Among 11 films with (110) faces that contain chlorine, one with an electron affinity of 4.32 eV, within 0.05 eV, is to be found. Candidates are calculated one by one with HSE06 in VASP 6.6.1. Before these calculations, the structures were relaxed with a different method, PBEsol. Earlier calculations give the band gap of each candidate, listed in the table below.

| candidate | crystal structure | film | band gap (eV) |
|---|---|---|---|
| CuCl(110) | zinc blende | 5.6 Å | 3.017 |
| Cs2TiBr2Cl4(110) | Imm2 | 18.0 Å | 2.931 |
| Cs2WI2Cl4(110) | – | 7 Å, I at the surface | 0.318 |
| Cs2WCl4F2(110) | – | 7 Å, F at the surface | 0.834 |
| Cu5I2Cl3(110) | – | 9 Å, I at the surface | 2.015 |
| Cu5Cl3F2(110) | – | 9 Å, F at the surface | 2.100 |
| CsCl(110) | rock salt | 12.2 Å | 5.376 |
| Cs2WBr2Cl4(110) | – | 7 Å, Br at the surface | 0.466 |
| Mg3ClF5(110) | – | 10 Å, Cl at the surface | 4.212 |
| PbCl2(110) | fluorite | 7.3 Å | 4.111 |
| Cs2Ga2Br3Cl3(110) | Fmm2 | 15.0 Å | 1.660 |

Earlier calculations on films with (110) faces that contain chlorine show that the electron affinity mostly decreases as the band gap increases. This rule, which we apply only to films with (110) faces that contain chlorine, guides the choice.

Starting with Mg3ClF5(110), we find an electron affinity of 3.16 eV.

We are below the target, so we move to Cu5Cl3F2(110), with a smaller band gap of 2.100 eV. Its result is 3.86 eV.

A straight line through the last two results puts the target at a band gap of about 0.712 eV. Of the remaining crystals, Cs2WCl4F2(110) comes nearest (0.834 eV), and it gives 3.29 eV.

The result for Cs2WCl4F2(110) moved away from the target, against the rule of thumb. So the band gap is not all that counts, and we continue. Since the value is too low, we look for a smaller band gap. Cs2WI2Cl4(110), at 0.318 eV, gives 4.49 eV.

From a straight line through the last two results we estimate a band gap of 0.391 eV. The nearest candidate left is Cs2WBr2Cl4(110), with 0.466 eV, giving 4.35 eV.

Since this crystal meets the target, the search is finished after five runs.